We looked for a longitudinal speed of sound of 3.557 km/s, within 0.100 km/s, among 11 crystals that contain potassium. One candidate at a time was calculated with PBEsol in GPAW.

The following table lists the mean atomic mass, which is known for every candidate.

| candidate | structure | mean atomic mass (u) |
|---|---|---|
| K2CuAsCl6 | Fm-3m | 42.94 |
| K4CdAsP | R3m | 53.53 |
| K2PtH4 | I4/mmm | 39.62 |
| KZnF3 | cubic perovskite | 32.29 |
| KNiF3 | cubic perovskite | 30.96 |
| KLiHgTe2 | I-4m2 | 100.37 |
| KSnBi | P6_3mc | 122.26 |
| KBr | CsCl type | 59.50 |
| KNa2Sb | Heusler | 51.71 |
| K2NaRhF6 | Fm-3m | 31.81 |
| KYSn2O6 | Fm-3m | 46.14 |

Among crystals that contain potassium, a higher mean atomic mass mostly goes with a lower longitudinal speed of sound, according to earlier results. We use this to guide the search.

We started with K4CdAsP, which gave 3.369 km/s. The last result fell short of the target. We therefore moved to a lower mean atomic mass and calculated KYSn2O6 (46.14 u), obtaining 7.008 km/s. A linear estimate based on the last two results points to a mean atomic mass of about 53.15 u. The next candidate was therefore KNa2Sb, at 51.71 u, which gave 3.596 km/s. It is therefore the crystal that was looked for. The search required three runs.